We want a crystal with an ionisation energy of 5.782 eV, give or take 0.050 eV, from a set of 12 films that contain tellurium. Each candidate gets its own LAK calculation in VASP 6.6.1. The structures come from an earlier relaxation with r2SCAN.

Here is the band gap of each candidate, from earlier calculations.

| candidate | crystal structure | film | band gap (eV) |
|---|---|---|---|
| Ge6TeSe5(010) | Cm | 17.8 Å | 0.85 |
| GeSnTeSe(11-20) | R3m | 8.4 Å | 0.98 |
| Ge2SnTe2Se(11-20) | P3m1 | 6.3 Å | 0.84 |
| MgCd2Te2Se(010) | Cm | 9.0 Å | 2.36 |
| Sn4PbTe4Se(100) | I4/mmm | 8.8 Å | 0.63 |
| Cd2TeS(11-20) | R3m | 8.7 Å | 1.90 |
| BeCd4Te3Se2(010) | Cm | 8.6 Å | 2.13 |
| GeTe(11-20) | R3m | 6.3 Å | 0.78 |
| Ge2BiSbTe5(010) | Cm | 12.1 Å | 0.69 |
| Cd3Te2Se(010) | Imm2 | 20.2 Å | 1.48 |
| InBiTe2(11-20) | R-3m | 9.0 Å | 0.36 |
| ZnTe(110) | zinc blende | 8.6 Å | 2.39 |

In earlier results for films that contain tellurium, the ionisation energy was mostly higher where the band gap was larger. This helps decide which candidate to try. Candidate one is Sn4PbTe4Se(100), which gives 4.429 eV. The last result sits below the target. Next comes MgCd2Te2Se(010), with its larger band gap of 2.36 eV, and it gives 5.915 eV. By a linear estimate, the target needs a band gap of about 2.21 eV. Among the remaining crystals, BeCd4Te3Se2(010) is closest at 2.13 eV. Its result is 5.766 eV. This is the crystal we were looking for, so the search stops here.